The aim is to find, among 15 crystals that contain zirconium, one with an elastic constant C11 of 275 GPa, within 10 GPa. Candidates are calculated one after the other with PET-OMat-S in UPET 0.3.1. Earlier calculations give the mean nearest-neighbour distance of each candidate:

| candidate | structure | mean nearest-neighbour distance (Å) |
|---|---|---|
| ZrO2 | P4_2/nmc | 2.08 |
| Zr2CuPt | P4/mmm | 2.86 |
| ZrCrN2 | P-3m1 | 2.18 |
| Zr2Si4Ge5C | P3m1 | 2.32 |
| Zr4As4C | I4/mmm | 2.53 |
| ZrHfIn6 | I4mm | 3.11 |
| ZrInFeCo | F-43m | 2.71 |
| CeZrNi4 | F-43m | 2.64 |
| ZrSiS4 | R-3m | 2.46 |
| ZrTiC2 | P-3m1 | 2.26 |
| ScZrGaAu | F-43m | 2.95 |
| ZrHf2W3N6 | P-6 | 2.08 |
| Zr6ZnNi | Pm-3 | 2.78 |
| Zr3N4 | Fd-3m | 2.14 |
| ZrTaN2 | P-3m1 | 2.25 |

The choice of the next candidate follows a trend from earlier results for crystals that contain zirconium: where the mean nearest-neighbour distance is larger, the elastic constant C11 is mostly lower.

For Zr2CuPt, the first candidate, the elastic constant C11 is 161 GPa. Too low. A crystal with a smaller mean nearest-neighbour distance is chosen, Zr4As4C (2.53 Å), and gives 128 GPa. Contrary to the rule of thumb, Zr4As4C lies further from the target. Factors other than the mean nearest-neighbour distance play a part. The search goes on. Since the value is below the target, the search moves to a smaller mean nearest-neighbour distance. Zr3N4, at 2.14 Å, yields 270 GPa. The search ends with this crystal.